The search covers 11 crystals of four elements, with a target formation energy of -0.2452 eV/atom and a tolerance of 0.0600 eV/atom. The formation energy of one candidate at a time is calculated with PW91 in SIESTA.

For each candidate, the volume per atom from previous calculations is given in the table below.

```
candidate           volume per atom (Å³)
Al4Ga3Sb5As2 (R3m)                 28.64
GaInCu2O4 (P2/m)                   12.88
Na4Au2SeC (Amm2)                   21.22
TiPd2IrSi4 (Pm)                    14.79
Ti3Ni3Si2Ge (P-6)                  13.58
AlGaInSb3 (Imm2)                   32.51
Sr2TiNbS6 (P4/mmm)                 22.55
NiCuPdSn (F-43m)                   14.89
Ga3In2Sb4P (R3m)                   31.13
ZrHfPtP (P2_1/m)                   18.28
LiCr4BiO8 (I-4m2)                  11.61
```

The choice of candidates follows a trend seen in earlier results for crystals of four elements, where a larger volume per atom mostly goes with a higher formation energy.

The first candidate is Sr2TiNbS6, with a calculated formation energy of -1.6087 eV/atom. With the result too low, the search turns to a larger volume per atom. AlGaInSb3, with 32.51 Å³, gives -0.1683 eV/atom. A straight line through the last two results puts the target at a volume per atom of about 31.98 Å³. Of the remaining candidates, Ga3In2Sb4P comes nearest (31.13 Å³) and gives -0.1214 eV/atom. With Ga3In2Sb4P, the result moved away from the target instead of toward it. The volume per atom evidently does not account for everything, and the search continues. With the result too high, the search turns to a smaller volume per atom. Al4Ga3Sb5As2, with 28.64 Å³, gives -0.2355 eV/atom. This matches the target within the tolerance, so this crystal is the one sought.